Sought here is the pressure that gives Li6AlIn5 (P3m1) a volume per atom of 17.505 Å³ within 0.200 Å³. The values come from PBE in VASP. Sampling is restricted to 0, 2.5, 5 and 10 GPa, with nothing in between.

At 10 GPa, the first run gives 16.361 Å³. It is known that pressure lowers the volume per atom. With the current value too low, that points to 5 GPa, and the run there gives 17.609 Å³. This falls within the tolerance, so the search for 17.505 Å³ ends with two runs. For exactly 17.505 Å³, interpolation gives about 5.42 GPa.